Goal: a minimum direct gap of 5.76 eV (within 0.01 eV) for NaCO2 (P2_1/c), to be reached by adjusting the strain along [010] under uniaxial stress. All runs used GLLB-SC in GPAW. Geometry: relaxed with PBEsol prior to the calculations recorded here. Only the settings -1, -0.5, 0, +0.5 and +1 % were available for runs.

Started at +1 %. Result: 5.71 eV.

The result of the first run, made at an end of the range of settings, was too low. That left only the settings on one side. 0 % was tried next and gave 5.76 eV. The search ended here, since the result was inside the tolerance. Total: two runs.